Here we look for a strain along [001] under uniaxial stress that brings the volume per atom of MgO (rock salt) to 9.411 Å³. The tolerance is 0.008 Å³. The runs use PBEsol in VASP. Only a fixed set of settings can be run: -1.6, -0.8, 0, +0.8 and +1.6 %.

We start at 0 %. The result is 9.326 Å³. With the value too low, we look to what we know: stretching a crystal usually gives it more volume. This points to +0.8 %, which gives 9.366 Å³. From the last two runs, a linear estimate puts the target at about +1.70 %. We take +1.6 %, the closest available. It gives 9.406 Å³. The run at +1.6 % gives 9.406 Å³, which meets the target. The search took three runs.